For InP (zinc blende), we search for the volume per atom that yields a band gap of 3.47 eV within 0.04 eV, running r2SCAN50 calculations in VASP. Only the settings 24.16, 25.167, 25.67, 25.771, 26.173 and 26.677 Å³ enter the calculations, so the answer must come from among them.

At 25.771 Å³, the first calculation yields 3.74 eV. We need a second point to find the direction, as the result is too high. At 25.67 Å³, the calculation yields 3.77 eV.

The two most recent runs define a straight line that meets the target at about 26.68 Å³. The run at 26.677 Å³, the nearest available setting, gives 3.49 eV. With this result inside the tolerance, the search concludes.